The target is a mean nearest-neighbour distance of 2.3959 Å, within 0.0090 Å, among 14 crystals that contain arsenic. The mean nearest-neighbour distance is obtained for one candidate at a time from PET-OMat-S calculations in UPET 0.3.1.

Prior to the search, the mean atomic mass of each candidate is known. These values are given below.

```
candidate           mean atomic mass (u)
ZrAs (zinc blende)                  83.1
Al7As4P3 (C2)                       41.5
Si3As4 (P6_3/m)                     54.8
Al4SbAs2N (Pm)                      49.2
Ga3InSbAs3 (Amm2)                   83.8
In3AsPN (P3m1)                      77.4
Ga3AlAs4 (Cc)                       67.0
Al4AsP3 (Pm)                        34.5
AlIn3As4 (R3m)                      83.9
Al2InSb2As (Imm2)                   81.2
CdAgAsS3 (Cc)                       65.2
WAs2 (C2/m)                        111.2
CdGeAs2 (I-42d)                     83.7
Mg4As2S (P3m1)                      39.9
```

Among crystals that contain arsenic, a higher mean atomic mass has mostly gone with a larger mean nearest-neighbour distance in earlier results, and the search makes use of this.

The first candidate is Mg4As2S, whose mean nearest-neighbour distance comes out as 2.4827 Å. This is too high, so a crystal with a lower mean atomic mass is taken next: Al4AsP3, whose mean atomic mass is 34.5 u. It gives 2.3935 Å. This identifies the crystal sought, after two runs.